Among 11 crystals of space group Fm-3m, one with a maximum zone-centre phonon frequency without LO shift of 170.60 cm⁻¹, within 30.00 cm⁻¹, was sought. Candidates were calculated one after another with PBE, using the unnamed plane-wave code. Earlier calculations had given the volume per atom for each candidate, listed in the table below.

| candidate | volume per atom (Å³) |
|---|---|
| Cs2GaCuI6 | 38.792 |
| CsLiTa2O6 | 13.339 |
| Cs2InCuI6 | 40.912 |
| Sc6Al2CN | 17.748 |
| LiOsSi2O6 | 11.159 |
| Cs2SnCl6 | 34.604 |
| Sc6Cr2CN | 18.238 |
| Cs2CdMoF6 | 25.006 |
| Cs2PtCl6 | 33.032 |
| SrSn2PbO6 | 13.938 |
| ZrNbPb2O6 | 14.153 |

The choice of candidates followed earlier results for crystals of space group Fm-3m, in which a larger volume per atom mostly came with a lower maximum zone-centre phonon frequency without LO shift.

LiOsSi2O6 was calculated first. Its maximum zone-centre phonon frequency without LO shift was 823.43 cm⁻¹. Since the value exceeded the target, the next candidate was Cs2GaCuI6, with a larger volume per atom of 38.792 Å³. Its result was 111.40 cm⁻¹. A straight line through the last two results put the target at a volume per atom of about 36.495 Å³. Of the remaining candidates, Cs2SnCl6 came nearest, at 34.604 Å³, and it gave 279.56 cm⁻¹. After three runs, the search ended without a match. The results so far and the rule that guided the search placed the volume per atom of the wanted crystal between 34.604 Å³ and 38.792 Å³, but none of the untried candidates fell in that range. The closest result was that of Cs2GaCuI6, at 111.40 cm⁻¹.